The question is which biaxial strain in the (001) plane brings the mean nearest-neighbour distance of Ti2W5 (Fmmm) to 2.7440 Å, within 0.0020 Å. Calculations with PET-OMat-S in UPET 0.3.1 answer it. Runs are available only at -2.25, -1.5, -0.75 and 0 %.

Starting at 0 %, the calculation gives 2.7495 Å. The result so far is too high, and stretching a crystal usually moves its atoms apart. This points to -0.75 %, which gives 2.7442 Å. This is within tolerance. The search ends.